# Searching crystals of space group P-4m2 that contain nitrogen for a target band gap

The question here is which of 10 crystals of space group P-4m2 that contain nitrogen has a band gap of 1.93 eV, within 0.10 eV. We calculate the band gap for one candidate at a time, using PBE in VASP. From earlier calculations, the volume per atom of each candidate is already known. The values are listed below.

```
candidate  volume per atom (Å³)
Al3InN4                   11.83
MgSn2N2                   18.25
GaAl3N4                   10.91
CaZr2N2                   20.18
GaAlN2                    11.19
Zn2Si3N3                  12.15
Ga2PN                     15.86
Ga3InN4                   12.75
B3N                        6.73
NbI2N                     24.42
```

In crystals of space group P-4m2 that contain nitrogen, as earlier results show, the band gap mostly decreases as the volume per atom becomes larger. This served as our guide in the search. Our first candidate, GaAlN2, gives a band gap of 2.65 eV. To bring the value down, we take Ga2PN, which has a larger volume per atom (15.86 Å³). This gives 0.65 eV. A straight-line estimate through the latest two results gives a volume per atom of about 12.87 Å³. Of the candidates not yet calculated, Ga3InN4 lies nearest, at 12.75 Å³, and yields 0.74 eV. To bring the value up, we take Al3InN4, which has a smaller volume per atom (11.83 Å³). This gives 1.94 eV. Since this crystal meets the target, we stop here.